Goal: among 11 crystals of three elements, find one with a transverse speed of sound of 2.66 km/s within 0.07 km/s. Each candidate is calculated in turn with MACE-MPA-0 using MACE 0.3.16. Known values of the mean nearest-neighbour distance, from earlier calculations, for each candidate:

| candidate | mean nearest-neighbour distance (Å) |
|---|---|
| HfZnO3 (R-3c) | 1.9776 |
| Al3CoAg2 (P3m1) | 2.6007 |
| TiCo4Mo (F-43m) | 2.4860 |
| Cd4SeS3 (Pm-3m) | 2.7841 |
| NbMoN2 (Imm2) | 2.1801 |
| Zr2CrN3 (I4/mmm) | 2.1469 |
| Mg2PbS3 (P-3m1) | 2.6981 |
| Nb3CN2 (Amm2) | 2.0964 |
| Ta6WC7 (C2/m) | 2.2091 |
| LaWO4 (Cmmm) | 2.0635 |
| NiPdGe (P-62m) | 2.5163 |

Earlier results for crystals of three elements show that those with a larger mean nearest-neighbour distance mostly have a lower transverse speed of sound. This guides the choice. A first calculation, for HfZnO3, returns 3.29 km/s. Above target, so the search moves to a larger mean nearest-neighbour distance: Ta6WC7 at 2.2091 Å gives 3.71 km/s. Against expectation, Ta6WC7 lands further from the target. Clearly mean nearest-neighbour distance alone does not decide, and the search continues. Since the result exceeds the target, Al3CoAg2 follows, with a larger mean nearest-neighbour distance of 2.6007 Å, and yields 2.41 km/s. From the last two results, a straight line points to a mean nearest-neighbour distance near 2.5254 Å. Running NiPdGe, at 2.5163 Å, gives 1.73 km/s. The result for NiPdGe moved away from the target, against the rule of thumb, so mean nearest-neighbour distance is not all that counts. The search goes on. With the value too low, TiCo4Mo is tried next for its smaller mean nearest-neighbour distance of 2.4860 Å. Result: 2.68 km/s. The search ends here, after five runs: this crystal meets the target, 2.66 km/s.